# The density of crystals of space group P4/mmm and the search for a prescribed value

Among 8 crystals of space group P4/mmm, a crystal is sought whose density is 1.8 g/cm³, to within 0.1 g/cm³. For this purpose the density is calculated candidate by candidate with PBE using VASP 6.6.1.

The following table gives the mean atomic mass of the candidates, which is available before any calculation is made.

| candidate | mean atomic mass (u) |
|---|---|
| NaBI4 | 90.2 |
| LiReH6 | 24.9 |
| KAg4Sb3 | 104.5 |
| WGe3 | 100.4 |
| Na2F | 21.7 |
| VSi | 39.5 |
| HfS4 | 61.3 |
| ZnGa2F | 56.0 |

Among crystals of space group P4/mmm, earlier results indicate that the density is mostly higher where the mean atomic mass is higher. The candidates are selected with this in mind.

1. For the first candidate, LiReH6, the calculation gives 5.7 g/cm³.
2. The value is too high. The next candidate is therefore Na2F, whose mean atomic mass is lower, at 21.7 u, and for which 1.8 g/cm³ is obtained.

The target is met by Na2F, for which 1.8 g/cm³ is obtained. In all, two runs were required.